### How to tune the mean nearest-neighbour distance of Mg2Zn3CdO6 (Pmmm) through the biaxial strain in the (001) plane

For Mg2Zn3CdO6 (Pmmm), we want to find the biaxial strain in the (001) plane at which the mean nearest-neighbour distance comes to 2.129 Å, within 0.001 Å. We answer this with calculations using PBEsol in VASP 6.6.1. To answer this, we work with a short list of settings: -1.6, -0.8, 0, +0.8 and +1.6 %. No other settings can be used for the runs.

Our first calculation is at 0 %, and the result is 2.117 Å.

Let us use what we know from physics. The current value is too low, and stretching a crystal usually moves its atoms apart. That points us toward +1.6 %, and the calculation gives 2.129 Å.

This is close enough to the target of 2.129 Å, so the search ends after two runs.